### Which strain along [11-20] under uniaxial stress gives MnAs2O6 (P-31m) the wanted volume per atom?

Here I looked for the strain along [11-20] under uniaxial stress that gives MnAs2O6 (P-31m) a volume per atom of 10.782 Å³, allowing a deviation of 0.005 Å³. All runs used PBE in VASP 6.6.1. Since the calculations can only be done at -2.4, -1.6, -0.8 and 0 %, the question really comes down to which of these settings gets closest.

A first run at 0 % gives 10.877 Å³.

The current result is too high, and stretching a crystal usually gives it more volume. Putting those two together, the next setting to try was -1.6 %. It gave 10.812 Å³.

Drawing a straight line through the last two results puts the target at roughly -2.34 %. The closest setting I could use is -2.4 %, and it gives 10.780 Å³.

That is within the tolerance, so the search stops here.